Among 15 crystals of space group P2_1/c that contain oxygen, we search for one whose band gap equals 5.9 eV to within 0.2 eV. Each candidate is calculated in turn with HSE06@PBE in GPAW. Structural relaxation had been carried out beforehand with PBE, and these structures were used without change.

For every candidate, the mean atomic mass is known in advance and is given in the following table.

```
candidate,mean atomic mass (u)
HfSnO4,60.2
LiLa2RuO6,48.2
TaNO,70.3
CaBHO3,16.6
Sr2ZnWO6,52.0
LaTaO4,64.0
WO3,58.0
RbPH2O4,22.8
YNbO4,41.0
Y2MgZrO6,38.9
Pb2O3,92.5
NbNO,41.0
Y2ZrCdO6,47.7
HfO2,70.2
Y2Si2O7,31.5
```

Within crystals of space group P2_1/c that contain oxygen, earlier results link a higher mean atomic mass to a smaller band gap in most cases, which offers a guide for the search.

The first candidate is NbNO, and its band gap comes out as 3.1 eV. Since the value is too low, we move to a crystal with a lower mean atomic mass, namely RbPH2O4 at 22.8 u. Its result is 6.9 eV. From a linear estimate based on the last two results, the target should lie at a mean atomic mass near 27.6 u. The nearest remaining candidate, Y2Si2O7 at 31.5 u, gives 6.7 eV. This is too high, so a crystal with a higher mean atomic mass is chosen next: Y2MgZrO6, with a mean atomic mass of 38.9 u. It gives 5.9 eV. The search thus ends with this crystal, which matches the target of 5.9 eV within the tolerance. In total it took four runs.